We set out to find which pressure gives MgZnCd2Te4 (Pm) a volume per atom of 31.966 Å³, within 0.200 Å³, by calculating with r2SCAN in VASP 6.6.1. Only certain settings are open to the calculations here, namely 0, 1.5, 3, 4.5 and 6 GPa.

The opening run is made at 0 GPa and returns 33.140 Å³. Because pressure lowers the volume per atom, a value that is too high points towards 3 GPa. Running that setting yields 31.129 Å³. The linear estimate from the two latest runs is about 1.8 GPa. Running at 1.5 GPa, the nearest possible setting, gives 32.052 Å³. The result is within the tolerance, so the search finishes after three runs.

For reference, all the runs are gathered in the table that follows, in the order they were made.

<table>
<tr><th>pressure (GPa)</th><th>volume per atom (Å³)</th></tr>
<tr><td>0</td><td>33.140</td></tr>
<tr><td>3</td><td>31.129</td></tr>
<tr><td>1.5</td><td>32.052</td></tr>
</table>